### Finding the biaxial strain in the (100) plane for a set volume per atom in CuAg2Sn (P2_1/m)

Here, PET-OMAD-S calculations in UPET 0.3.1 locate the biaxial strain in the (100) plane that gives CuAg2Sn (P2_1/m) a volume per atom of 17.230 Å³ to within 0.020 Å³. Runs are possible at 0, +1.5, +3 and +4.5 % only.

A first run at 0 % returns 16.730 Å³. The value so far is too low. Since stretching a crystal usually gives it more volume, the search moves to +3 %, which gives 17.031 Å³.

By a linear estimate from the last two runs, the target lies at about +5.0 %. At the nearest setting, +4.5 %, the result is 17.221 Å³. The value falls within the tolerance of the target, which ends the search.